To find which of 12 crystals that contain potassium reaches a density of 4.1 g/cm³ to within 0.1 g/cm³, candidates were calculated in turn using PET-MAD-S 1.6 as implemented in UPET.

The table below gives the known mean atomic mass of every candidate.

| candidate | structure | mean atomic mass (u) |
|---|---|---|
| KTi2PC | P4mm | 36 |
| KLi3Tl2I3Br3 | Cm | 91 |
| KLiPbN2 | P-4m2 | 56 |
| K2Na2Pb2P3N | Fmm2 | 65 |
| KNi2Se2 | I4/mmm | 63 |
| KSn2As2 | R-3m | 85 |
| K3InCl6 | Fm-3m | 44 |
| KNa2ScF6 | Fm-3m | 24 |
| KInS2 | R-3m | 55 |
| K4Br2O | I4/mmm | 47 |
| KNa2Sb | Heusler | 52 |
| KYCdAs2 | Cmc2_1 | 78 |

Among crystals that contain potassium, a higher mean atomic mass has in earlier results mostly gone with a higher density, which served as a guide in choosing the next candidate.

The search begins with KTi2PC, which gives 2.7 g/cm³. The result lies below the target, and the search moves to a higher mean atomic mass. For KNi2Se2 (63 u) the calculation yields 5.2 g/cm³. According to a linear estimate, the target corresponds to a mean atomic mass of about 51 u. The candidate closest to this among those left is KNa2Sb (52 u), with a result of 3.0 g/cm³. From the last two results, a linear estimate points to a mean atomic mass of about 58 u. Among the crystals not yet calculated, KLiPbN2 lies nearest, at 56 u, and gives 5.0 g/cm³. Too high a value calls for a lower mean atomic mass, so KInS2, with 55 u, follows and gives 3.8 g/cm³. The search ended without a match. Taken together, the results and the rule that guided the search place the sought crystal at a mean atomic mass between 55 u and 56 u, yet none of the remaining candidates falls within that interval. The closest value obtained was that of KInS2, at 3.8 g/cm³.